The strain along [0001] under uniaxial stress needed for a target volume per atom in LiAgCl2 (R-3m)

This search looks for the strain along [0001] under uniaxial stress at which the volume per atom of LiAgCl2 (R-3m) hits 19.03 Å³ to within 0.01 Å³, using r2SCAN as implemented in VASP 6.6.1. Calculations can be done at -3, -2, -1 and 0 %, and at no other setting.

Our first setting is -3 %. It gives 18.95 Å³. The current result is too low. It helps to recall that stretching a crystal usually gives it more volume. Following that, we moved to -2 %, with a result of 18.98 Å³.

The linear estimate from the two latest results is about -0.3 %. At 0 %, the nearest available setting, the result is 19.06 Å³. A straight line through the last two runs reaches the target at about -0.7 %. The nearest setting we can use is -1 %, and it gives 19.03 Å³. That is within the tolerance, so the search ends here.